# Determination of the thickness of a film with (100) faces at which Zn5Se2S3 (C2) attains a prescribed band gap

The thickness of a film with (100) faces at which the band gap of Zn5Se2S3 (C2) reaches 1.307 eV, within 0.030 eV, is determined from calculations with PBEsol in VASP 6.6.1. Runs can be carried out at 4.3, 8.6, 13 and 17.3 Å and at no other settings.

The first calculation, at 8.6 Å, gives 1.502 eV. With the value too high and the direction of change not yet known, a second setting, 4.3 Å, is tried. This gives 2.110 eV. The result moved away from the target, and the search is continued in the opposite direction at 17.3 Å, where 1.320 eV is obtained. This is within the tolerance of the target, 1.307 eV, and the search was ended after three runs.